Which biaxial strain in the (0001) plane gives SiC (wurtzite) a minimum direct gap of 5.4 eV, within 0.1 eV? We answer this with HSE06@PBE calculations in GPAW. All structures here are relaxed beforehand with PBEsol. Here the calculation accepts only a few settings, namely -2, -1, 0, +1 and +2 %.

At +2 %, our first run yields 4.8 eV. Our first choice is the setting at one end of the range, and the result is too low. Only one side is left to search. We continue with +1 %, which gives 4.9 eV. That brings us closer without reaching the target. We go further, to -1 %, which gives 5.2 eV. If we draw a straight line through the last two results, it hits the target near -2.3 %. At -2 %, the nearest setting, we obtain 5.4 eV. We are now within the tolerance, so no further run is needed. The search takes four runs in total.